Finding the pressure that gives Li2Sn2C3 (R3m) a chosen volume per atom

This section looks for the pressure at which the volume per atom of Li2Sn2C3 (R3m) comes to 13.46 Å³ (to within 0.04 Å³). The calculations use PBE+D3 in CP2K. The choice of settings is limited to 0, 2, 4 and 6 GPa, and no further values can be calculated.

At 0 GPa, the starting point, the result is 14.30 Å³. The current value is too high. It is known that pressure lowers the volume per atom, so the appropriate next step is 2 GPa, for which the value is 13.98 Å³.

Drawing a straight line through the last two results, we expect the target at about 5.2 GPa. The nearest setting we can use is 6 GPa. It gives 13.44 Å³. This is within the tolerance of the target, and the search is complete.

The following table summarises each run in turn, in the order in which the calculations were done.

```
pressure (GPa)  volume per atom (Å³)
0                              14.30
2                              13.98
6                              13.44
```